**Screening of crystals of space group P4mm by formation energy**

A formation energy of −1.38 eV/atom, within 0.03 eV/atom, is the target of this search among 12 crystals of space group P4mm. For each candidate, the formation energy is obtained from a separate rVV10 calculation in VASP.

For each candidate, the volume per atom obtained in earlier calculations is shown below.

| candidate | volume per atom (Å³) |
|---|---|
| MgCd3Ge2O6 | 15.177 |
| CdCu2SnO4 | 14.601 |
| CdSnTe2 | 34.127 |
| Ca2In2SbAs | 30.307 |
| SnPbO2 | 19.592 |
| MgCd3Cu2O6 | 14.114 |
| Ca2Hg2SbAs | 31.935 |
| HfCdCu2O4 | 12.806 |
| GeSnO2 | 16.796 |
| CdPbO2 | 18.613 |
| TiSnPb2O6 | 14.482 |
| CuSnO2 | 15.780 |

The choice of candidates is guided by earlier results for crystals of space group P4mm, in which a larger volume per atom mostly goes with a higher formation energy.

1. A first calculation is made for Ca2In2SbAs, yielding −0.55 eV/atom.
2. The last result exceeds the target. A candidate with a smaller volume per atom is therefore calculated: CdPbO2 (18.613 Å³), which yields −1.04 eV/atom.
3. This result is above the target, so a crystal with a smaller volume per atom is taken next: HfCdCu2O4, whose volume per atom is 12.806 Å³. It gives −1.36 eV/atom.

This crystal is therefore accepted as the one looked for, and the search is concluded.